The question here is which pressure gives Sn (hcp) a density of 7.803 g/cm³, within 0.030 g/cm³. We calculate the density with WC, using GPAW 26.7.0. For this question, the available settings are 0, 1.5, 3 and 4.5 GPa, and we cannot compute any values in between.

We begin with a run at 4.5 GPa, which gives 8.036 g/cm³.
So far the result is too high. We know that pressure raises the density. This points to 3 GPa, which yields 7.875 g/cm³.
We keep the direction of the last step and go further, to 1.5 GPa, where we get 7.703 g/cm³.
The search ends here without a setting that works. Between 1.5 GPa and 3 GPa the result crosses 7.803 g/cm³, but both values fall outside the tolerance. Of the two, 3 GPa comes closest with 7.875 g/cm³. A straight line between them hits the target at roughly 2.4 GPa.

The following table summarises each run of this search in the order it takes place.

```json
[
  {"pressure (GPa)": 4.5, "density (g/cm³)": 8.036},
  {"pressure (GPa)": 3, "density (g/cm³)": 7.875},
  {"pressure (GPa)": 1.5, "density (g/cm³)": 7.703}
]
```